We want the share of S replaced by Se at which MgS (rock salt) has a band gap of 1.88 eV, give or take 0.03 eV. I used PBEsol in ABINIT to find it. The runs are limited to 0, 62.5, 75 and 100 %.

The first run, at 62.5 %, gives 1.96 eV. This is too high. I needed a second point to see the direction. At 100 % I get 1.77 eV.

A linear estimate through the last two runs points to about 78 %. 75 % is the nearest setting available, and it gives 1.89 eV. That is close enough to the target of 1.88 eV, and I stopped there.

I have put every run in the table below, in order.

| share replaced (%) | band gap (eV) |
|---|---|
| 62.5 | 1.96 |
| 100 | 1.77 |
| 75 | 1.89 |